We seek the thickness of a film with (001) faces at which NbB (Cmcm) has a work function of 3.46 eV, within 0.01 eV. The answer comes from PBE calculations in Quantum ESPRESSO. The available settings are 4.8, 6.3, 7.9 and 9.5 Å. No others can be used.

First, a run at 4.8 Å. It gives 3.68 eV. The search started from an extreme setting. That run gave a value that was too high. All remaining settings therefore lie on one side. The next choice was 6.3 Å, which gave 3.56 eV. This moved toward the target, but not far enough. We go further, to 9.5 Å. The result is 3.43 eV. The runs at 6.3 Å and 9.5 Å bracket the target. So we try 7.9 Å, which lies between them. The result is 3.46 eV. The value falls within the tolerance. The search took four runs in all.